For Hf2SiGeO8 (P-4m2), the biaxial strain in the (001) plane is changed until the band gap comes to 2.74 eV, within 0.01 eV. Method: PBEsol. Program: VASP 6.6.1. Runs are available only at 0, +0.5, +1 and +1.5 %.

Run 1 at 0 % gives 2.80 eV. First run: extreme setting, value too high. Remaining settings lie on one side. Run at +0.5 % gives 2.77 eV.

A straight line through the two latest runs meets the target at about +1.00 %. At +1 %, the nearest setting, the run gives 2.74 eV. This meets the target of 2.74 eV. No further runs.